Which of 13 films with (11-20) faces that contain bromine has a surface energy of 0.25 J/m², within 0.01 J/m²? We calculated the surface energy with PET-OMAD-S in UPET, one candidate at a time. We list below the mean nearest-neighbour distance of each candidate. The values come from earlier calculations.

```json
[
  {"candidate": "Ca2BrCl3(11-20)", "crystal structure": "P-6m2", "film": "4.7 Å", "mean nearest-neighbour distance (Å)": 2.652},
  {"candidate": "Na2BrCl(11-20)", "crystal structure": "R-3m", "film": "10.4 Å", "mean nearest-neighbour distance (Å)": 2.782},
  {"candidate": "CaCdAsBr(11-20)", "crystal structure": "P-6m2", "film": "4.8 Å", "mean nearest-neighbour distance (Å)": 2.677},
  {"candidate": "LiCuBrCl(11-20)", "crystal structure": "P3m1", "film": "11.6 Å", "mean nearest-neighbour distance (Å)": 2.308},
  {"candidate": "Zn2AsBr(11-20)", "crystal structure": "R3m", "film": "6.1 Å", "mean nearest-neighbour distance (Å)": 2.389},
  {"candidate": "CuAgBr2(11-20)", "crystal structure": "R3m", "film": "6.1 Å", "mean nearest-neighbour distance (Å)": 2.432},
  {"candidate": "Sn2SbBr(11-20)", "crystal structure": "P-6m2", "film": "8.5 Å", "mean nearest-neighbour distance (Å)": 2.947},
  {"candidate": "Mg2BrCl3(11-20)", "crystal structure": "P-6m2", "film": "4.3 Å", "mean nearest-neighbour distance (Å)": 2.432},
  {"candidate": "KSn2AsBr2(11-20)", "crystal structure": "P-6m2", "film": "4.2 Å", "mean nearest-neighbour distance (Å)": 2.859},
  {"candidate": "Na4TlBrCl4(11-20)", "crystal structure": "R-3m", "film": "4.1 Å", "mean nearest-neighbour distance (Å)": 2.676},
  {"candidate": "Cu2AsBr(11-20)", "crystal structure": "P3m1", "film": "8.9 Å", "mean nearest-neighbour distance (Å)": 2.337},
  {"candidate": "Mg2PBr(11-20)", "crystal structure": "R3m", "film": "16.9 Å", "mean nearest-neighbour distance (Å)": 2.470},
  {"candidate": "NaAgBrCl(11-20)", "crystal structure": "R3m", "film": "6.1 Å", "mean nearest-neighbour distance (Å)": 2.587}
]
```

For films with (11-20) faces that contain bromine, earlier results show that the surface energy is mostly higher where the mean nearest-neighbour distance is larger. The search made use of this. The first candidate is Mg2PBr(11-20). Its surface energy is 0.38 J/m². The value is too high. The next candidate, LiCuBrCl(11-20), has a smaller mean nearest-neighbour distance of 2.308 Å and gives 0.04 J/m². The linear estimate for the mean nearest-neighbour distance is 2.408 Å. Among those left, Zn2AsBr(11-20) is closest, at 2.389 Å. Its value is 0.25 J/m². The result lies within the tolerance. This crystal is the one sought for a target of 0.25 J/m², found after three runs.